Biaxial strain in the (001) plane as a route to a target volume per atom in Zn4TeS3 (Cm)

For Zn4TeS3 (Cm), the aim is a volume per atom of 20.9 Å³, within 0.1 Å³, and the biaxial strain in the (001) plane needed for it is sought through calculations with r2SCAN in VASP. Runs could be performed at -3, -2, -1 and 0 % and at no other settings.

The first run, at 0 %, gives 21.7 Å³. The value so far was too high. Since stretching a crystal usually gives it more volume, the next run moved to -2 %, which gave 21.2 Å³.

On a straight line through the two latest results, the target falls at about -3.2 %, and the run at -3 %, the nearest available setting, gives 20.9 Å³. That result is within the tolerance, and no further runs were needed.

In the table that follows, the runs discussed above are given in chronological order.

| strain (%) | volume per atom (Å³) |
|---|---|
| 0 | 21.7 |
| -2 | 21.2 |
| -3 | 20.9 |